Screening crystals that contain platinum for a wanted value of elastic constant C44

I want to find, among 9 crystals that contain platinum, one with an elastic constant C44 of 85 GPa within 3 GPa. Each candidate is calculated separately with SevenNet-0 in SevenNet 0.13.0. The table below shows the formation energy for every candidate, taken from earlier calculations.

```
candidate,structure,formation energy (eV/atom)
La2PdPtBi2,R3m,-1.0186
GaNiPt6,P4/mmm,-0.2457
NiPt,P4/mmm,-0.1072
Fe3Co2Pt,P4/mmm,-0.0920
NiPtSi,I-4m2,-0.6076
Al2CuPtRu2,P4mm,-0.4339
CoPtW8Si2,P422,-0.1314
GaAg2Pt,F-43m,-0.1833
KInPt,half-Heusler,-0.1466
```

In earlier results for crystals that contain platinum, the elastic constant C44 is mostly higher when the formation energy is higher. This tells me which candidate to try.

First I calculate Al2CuPtRu2: 63 GPa.

Too low. I move to a higher formation energy and choose GaNiPt6 (-0.2457 eV/atom), which gives 66 GPa.

To bring the value up I need a higher formation energy, so I calculate Fe3Co2Pt (-0.0920 eV/atom) and find 86 GPa.

With this I have found the crystal for the target of 85 GPa after three runs.